Which of 12 crystals of space group C2 has a band gap of 0.9 eV, within 0.2 eV? The band gap is calculated with r2SCAN in the unnamed code, one candidate at a time. The calculations used structures previously relaxed with PBEsol. Already available for all candidates is the mean atomic mass:

\begin{tabular}{lr}
\hline
candidate & mean atomic mass (u) \\
\hline
Ge3Sn3N8 & 49.0 \\
Ge7SnPb6 & 133.6 \\
Zr3Hf2VN6 & 63.8 \\
Y2TaNbO8 & 48.3 \\
Nb4P4Se3S & 63.7 \\
Si6Ge7Sn & 56.8 \\
Si3Ge3N8 & 29.6 \\
SiC3O8 & 16.0 \\
Au4N3Cl3 & 93.6 \\
HfTiSi3Ge & 63.9 \\
Ge2CO6 & 28.1 \\
FeNi & 57.3 \\
\hline
\end{tabular}

Among crystals of space group C2, earlier results indicate that a higher mean atomic mass mostly goes with a smaller band gap. The choice of candidates was guided by this.

FeNi is calculated first: 0.0 eV. To raise the value, Y2TaNbO8 is calculated (mean atomic mass 48.3 u, lower): 4.1 eV. The target corresponds, by a straight line through the two latest results, to a mean atomic mass of about 55.3 u. Si6Ge7Sn is closest at 56.8 u. It gives 0.8 eV. This matches the target within the tolerance, and the search ends with this crystal.